**Crystals of three elements: selection by effective hole mass**

Among 8 crystals of three elements, a crystal is sought whose effective hole mass is 0.43 mₑ, within 0.07 mₑ. Each candidate is calculated in turn with LDA, using CP2K. The crystal structures had been relaxed beforehand with a different method, rVV10.

From earlier calculations, the candidates have the following values of band gap.

```
candidate  structure  band gap (eV)
B6SbN5           R32            0.7
SnPb5O6           Pm            0.7
Pb2SeS          Amm2            0.7
Ga2Ge2O5       P-3m1            0.6
AlBN2           Amm2            2.7
GeSn3O4         P4mm            0.7
H3CCl         P2_1/c            5.1
Sn2SeS          Amm2            0.3
```

Within crystals of three elements, earlier data show that crystals with a larger band gap mostly also have a larger effective hole mass. This is used to direct the search.

The first candidate is GeSn3O4, whose effective hole mass comes out as 1.78 mₑ.

The value lies above the target. The next candidate has a smaller band gap: Sn2SeS, at 0.3 eV, which gives 0.09 mₑ.

A linear estimate places the target at a band gap of about 0.4 eV. Among the remaining candidates, Ga2Ge2O5 is nearest with 0.6 eV, and its result is 0.98 mₑ.

The search ends here without a match. On the results so far and the rule guiding the search, the sought crystal should have a band gap between 0.3 eV and 0.6 eV, but none of the untried candidates falls in that range. The nearest result was that of Sn2SeS, at 0.09 mₑ.